Using r2SCAN in VASP 6.6.1, I vary the biaxial strain in the (0001) plane until the volume per atom of CuPt (R-3m) is 13.500 Å³ to within 0.020 Å³. I can only run the calculations at -1, -0.5, 0, +0.5 and +1 %.

The first run, at +1 %, gives 13.809 Å³. The current value is too high, and stretching a crystal usually gives it more volume. That points me to 0 %, which came out at 13.654 Å³. By a straight line through the last two results, the target lies at about -0.99 %. I ran the nearest setting, -1 %, and got 13.498 Å³. Good enough: the result is within tolerance, and I made three runs in total.